Screening of crystals of space group I-4m2 by minimum direct gap

Task: among 10 crystals of space group I-4m2, find one with a minimum direct gap of 0.8 eV ± 0.1 eV. Candidates are calculated one by one with PW91 in FLEUR MaX-R8.1. Geometries: relaxed earlier with PBEsol. Already available for all candidates is the mean atomic mass:

| candidate | mean atomic mass (u) |
|---|---|
| AlGa2Sb3 | 89 |
| AlIn2Sb3 | 104 |
| AlGa2As3 | 65 |
| ScAl2N3 | 23 |
| AlIn2As3 | 80 |
| Ga3SbP2 | 65 |
| Ga2InN3 | 49 |
| Al2GaN3 | 28 |
| Cd2HgTe3 | 135 |
| AlIn2P3 | 58 |

The selection was guided by earlier results for crystals of space group I-4m2, according to which those with a higher mean atomic mass mostly have a smaller minimum direct gap.

First run, Cd2HgTe3: minimum direct gap 0.2 eV. This is too low, so a crystal with a lower mean atomic mass is taken next: AlIn2Sb3, with 104 u. It gives 0.2 eV. Too low. Next is AlIn2As3, whose mean atomic mass is lower (80 u). Result: 0.3 eV. The value falls short of the target. A lower mean atomic mass is chosen, that of AlGa2As3 (65 u), giving 0.8 eV. With this result the search ends, since this crystal is the one being looked for.